### Finding the pressure that gives NiCu3 (Cmmm) the wanted lattice parameter c

Task: find the pressure at which the lattice parameter c of NiCu3 (Cmmm) reaches 8.121 Å, within 0.004 Å. We answer this with AM05 calculations in SIESTA. Pick the setting from this list: 0, 1.5, 3, 4.5 and 6 GPa. Other values cannot be run.

The first run is at 0 GPa. It gives 8.176 Å. With 3 GPa we get 8.142 Å. We chose this setting because the last value was too high and pressure usually shortens the lattice parameters. A straight line through the last two points crosses the target near 4.9 GPa. The closest setting we can run is 4.5 GPa. It gives 8.120 Å. That meets the target of 8.121 Å. No more runs are needed.